Target: a transverse speed of sound of 4.849 km/s (within 0.090 km/s) among 13 crystals of space group C2/m. Candidates are calculated one at a time with PET-OMat-S using UPET. For every candidate the mean atomic mass is available beforehand:

\begin{tabular}{lr}
\hline
candidate & mean atomic mass (u) \\
\hline
Hf2TiVO8 & 48.6 \\
AlGaSe3 & 66.7 \\
Co3Ni2Si10 & 38.3 \\
Au2As3 & 123.7 \\
HfPt2SnS8 & 78.7 \\
Li4NiPdAs4 & 49.3 \\
Nb5Te2S2 & 87.1 \\
Hf4CN3 & 96.0 \\
Pt6Si3Ge & 132.7 \\
Ni7RuSi4 & 52.0 \\
Si & 28.1 \\
Al5Fe2Ni3 & 42.3 \\
Y6ScAlN8 & 44.8 \\
\hline
\end{tabular}

Earlier results for crystals of space group C2/m show that those with a higher mean atomic mass mostly have a lower transverse speed of sound. This trend guides the choice of candidates, and it applies only to crystals of space group C2/m. First candidate: Co3Ni2Si10, giving 3.325 km/s. The result falls short of the target. Next is Si, whose mean atomic mass is lower at 28.1 u, and it gives 4.854 km/s. This crystal is the one sought, and the search ends after two runs.